Finding the biaxial strain in its plane that gives WMoS4 (single layer) a desired mean nearest-neighbour distance

Calculations with Stillinger-Weber in LAMMPS are used to determine the biaxial strain in its plane at which WMoS4 (single layer) reaches a mean nearest-neighbour distance of 2.396 Å, allowing a deviation of 0.001 Å. Calculations are available only at -1, -0.5, 0, +0.5 and +1 %, so the answer can be given only in terms of these settings.

A first calculation at 0 % gives a value of 2.384 Å.

The present value is too low. Given that stretching a crystal usually moves its atoms apart, the appropriate step is towards +0.5 %, and the run at that setting returned 2.390 Å.

Drawing a straight line through the two most recent runs places the target at roughly +1.00 %, so the next run is made at the nearest available setting, +1 %, and gives 2.396 Å.

With this value inside the tolerance, the search is complete, having taken three runs in total.

For reference, the table that follows lists every run discussed so far, arranged in the sequence in which it was performed.

```
strain (%)	mean nearest-neighbour distance (Å)
0	2.384
0.5	2.390
1	2.396
```